Target: lattice parameter a of AlInAs2 (P-4m2) equal to 4.059 Å within 0.007 Å, varying share of As replaced by P. Method r2SCAN+D3(BJ)-ATM, code unnamed. Only 0, 25, 50, 75 and 100 % can be run, and nothing in between.

First run, at 75 %: 4.037 Å. That is too low, and one run does not show which direction helps, so I ran 25 % as well: 4.107 Å.

Fitting a line through the last two results puts the target near 59 %. I ran the nearest setting, 50 %: 4.071 Å. The target of 4.059 Å falls between the results for 50 % and 75 %, which are adjacent settings, and both miss it by more than the tolerance. Best available: 50 %, giving 4.071 Å. A straight line between the two reaches the target near 59 %.